The share of S replaced by Se at which LiGaS2 (I-42d) attains a prescribed transverse speed of sound

For LiGaS2 (I-42d), the share of S replaced by Se is sought at which the transverse speed of sound equals 2.01 km/s within a tolerance of 0.02 km/s. The calculations use SevenNet-l3i5+D3(BJ) in SevenNet 0.13.0. At settings other than 25, 50, 75 and 100 %, no runs could be done.

The first run, at 50 %, gives 2.20 km/s. This value is too high. Since a single run does not indicate in which direction to proceed, a second run is made at 25 %. It gives 2.36 km/s. By a linear estimate based on the last two runs, the target lies at about 80 %. The next run is therefore at 75 %, with the result 2.02 km/s. The result therefore agrees with the target of 2.01 km/s within the tolerance, and no further run is needed.